How the maximum zone-centre phonon frequency without LO shift of AlAs (wurtzite) responds to biaxial strain in the (0001) plane

We seek the biaxial strain in the (0001) plane for which the maximum zone-centre phonon frequency without LO shift of AlAs (wurtzite) equals 344.4 cm⁻¹ within 1.0 cm⁻¹. The calculations are done with PBEsol using VASP 6.6.1. Calculations could be carried out at -3, -1.5, 0, +1.5 and +3 % and at no other settings.

The first run, at −1.5 %, gives 364.3 cm⁻¹. The value is too high. A single run cannot show the trend, so we also run at −3 %. That gives 372.5 cm⁻¹. By a linear estimate, the target lies at roughly +2.1 %. The run is made at +1.5 %, the nearest available setting. It returns 350.5 cm⁻¹. The last two runs suggest, on a straight line, a setting of about +2.7 %. The closest available choice is +3 %, which gives 344.8 cm⁻¹. The result is within the tolerance. No further runs are needed.

The table below lists all runs described above, in the order in which they were made.

| strain (%) | max. phonon at Γ, no LO shift (cm⁻¹) |
|---|---|
| −1.5 | 364.3 |
| −3 | 372.5 |
| 1.5 | 350.5 |
| 3 | 344.8 |